Tuning the uniaxial stress of TiW3 (C2/m) by strain along [010] under uniaxial stress

The aim of this series is to determine at which strain along [010] under uniaxial stress the uniaxial stress of TiW3 (C2/m) reaches 3.273 GPa, within 0.700 GPa. Calculations with EAM in LAMMPS 22 Jul 2025 are used to answer this. Calculations can be carried out only at the following settings: -2, -1, +1 and +2 %.

The initial run was made at -2 % and produced -6.631 GPa.
It is established that more stretching needs more tensile stress. Given that the value so far is too low, the next setting to examine is -1 %, and its result is -3.313 GPa.
On a straight-line estimate through the last two results, the target lies at about +1.0 %. The next run was therefore made at +1 %, the nearest possible setting, and gave 3.297 GPa.
This lies within the tolerance of the target, and the search is concluded after three runs.